Runs with PBEsol in the unnamed plane-wave code determine at which pressure the shortest interatomic distance of Li (fcc) comes to 3.013 Å, within 0.010 Å. Runs are possible only at the following settings: -2, -1, 0, 0.3, 0.7, 1.5, 3, 5, 7.5 and 10 GPa.

A first run at 0 GPa yields 3.058 Å.

The current value is too high. It is known that pressure usually brings the atoms closer together. The next setting is therefore 5 GPa, giving 2.817 Å.

The last two runs, joined by a straight line, put the target at about 0.93 GPa. The run at 0.7 GPa, nearest available, gives 3.007 Å.

This meets the target within the tolerance. The search ends after three runs.

The runs, in the order in which they were carried out, are as follows.

```
pressure (GPa)  shortest distance (Å)
0                               3.058
5                               2.817
0.7                             3.007
```